## Point defects in crystals that contain zinc: a search on maximum gap near the Fermi level

Which of 11 point defects in crystals that contain zinc gives a maximum gap near the Fermi level of 1.854 eV? We accept results within 0.060 eV. Calculations use PBEsol in Quantum ESPRESSO 7.5, one candidate at a time. The change in volume per atom of every candidate is already known from earlier calculations. Here they are.

```
candidate	crystal structure	defect	change in volume (%)
ZnCd2Te2Se	Imm2	Mg-doped, cell of 30 atoms	1.05
MgZn3O4	I-42m	Ni-doped, cell of 32 atoms	-0.18
ZnSe	wurtzite	Cl-doped, cell of 36 atoms	0.78
Zn3GaInO6	R3m	5.56% F	1.79
MgZn7O8	P3m1	Al-doped, cell of 48 atoms	-0.01
ZnTe	zinc blende	Ga-doped, cell of 32 atoms	1.34
Zn5CdS6	P3m1	As-doped, cell of 36 atoms	0.47
MgZnAl4O8	F-43m	Cl-doped, cell of 28 atoms	6.03
HfZnCu2S4	I-4	Co-doped, cell of 32 atoms	-0.56
ZnO	wurtzite	F-doped, cell of 36 atoms	1.74
ZnS	zinc blende	12.5% Br	4.89
```

In earlier results for point defects in crystals that contain zinc, candidates whose change in volume per atom is larger mostly have a maximum gap near the Fermi level that is larger. We rely on this when choosing.

The first candidate is F-doped ZnO. Its maximum gap near the Fermi level comes out as 0.639 eV.

Too low. We move to a larger change in volume per atom and try ZnS with 12.5% Br (4.89 %). The result is 1.856 eV.

The result is close enough to the target. So this crystal is the one we wanted.